Goal: find, among 8 crystals of three elements, one with an elastic constant C12 of 154.35 GPa (±3.00 GPa). Each candidate is calculated in turn with MACE-MPA-0 in MACE. Each candidate's volume per atom, from earlier calculations:

| candidate | structure | volume per atom (Å³) |
|---|---|---|
| ZnPb6S7 | R-3m | 25.521 |
| TiWN | P3m1 | 11.997 |
| HfTaB2 | P4/mmm | 13.156 |
| TiAl2Co | R3m | 14.448 |
| Al3BiO6 | R3 | 10.316 |
| NiIr4Si10 | I4/m | 15.218 |
| Hf4WC5 | R-3m | 12.052 |
| Na3BrCl2 | P-6m2 | 25.090 |

Going by past results for crystals of three elements, those with a larger volume per atom mostly show a lower elastic constant C12, and the candidate is chosen accordingly.

Starting with ZnPb6S7: 97.73 GPa. Too low. A smaller volume per atom should help, so the next candidate is NiIr4Si10, with a volume per atom of 15.218 Å³. It gives 155.88 GPa. This crystal fits, so the search stops.